Reaching a chosen minimum direct gap in Na2S (antifluorite) by adjusting the pressure

This work finds, by HSE06 calculations with VASP, the pressure for which the minimum direct gap of Na2S (antifluorite) equals 4.03 eV to within 0.05 eV. Before the present calculations, each structure was relaxed with PBEsol. We considered exclusively the values 0, 1.5, 3 and 6 GPa.

A first calculation at 6 GPa returns 4.13 eV.
Starting from the outermost setting produced a result that was too high. This leaves one side of the range, and 1.5 GPa is tried next, giving 3.71 eV.
The results at 1.5 GPa and 6 GPa bracket the target. At 3 GPa, between them, the value is 3.87 eV.
Although the target of 4.03 eV falls between the results for 3 GPa and 6 GPa, neither neighbouring setting is within the tolerance. The nearest result, 4.13 eV, comes from 6 GPa. Interpolating linearly gives an estimate of about 4.8 GPa.